The task is to find the pressure at which VC (rock salt) has a Fermi velocity of 4.943 ×10⁵ m/s, within 0.010 ×10⁵ m/s. I use LDA in GPAW 26.7.0 for the calculations. For this exercise, runs are possible at 0, 5, 10, 15 and 20 GPa only.

At 0 GPa, the first result is 4.871 ×10⁵ m/s.
Too low on the first run, at a setting that cannot be pushed further: so the remaining candidates all lie on one side. The next run uses 10 GPa and gives 5.021 ×10⁵ m/s.
By a straight line through the two most recent points, the target lies at about 4.8 GPa. At 5 GPa, the closest setting I can use, I get 4.948 ×10⁵ m/s.
This meets the target of 4.943 ×10⁵ m/s within the tolerance, and the search stops.